CdS (wurtzite), mean nearest-neighbour distance. Want 2.5569 Å, within 0.0020 Å. Will scan biaxial strain in the (0001) plane. PET-MAD-S 1.6+D3(BJ) calculations in UPET. We can compute at 0, +1.5, +3 and +4.5 % and at no other settings.

At 0 % the value is 2.5282 Å.

So far the value is too low. We know that stretching a crystal usually moves its atoms apart. That points to +3 %, which gives 2.5572 Å.

This meets the target of 2.5569 Å. Done after two runs.

Between the runs, 2.5569 Å is reached at about +2.97 % by interpolation.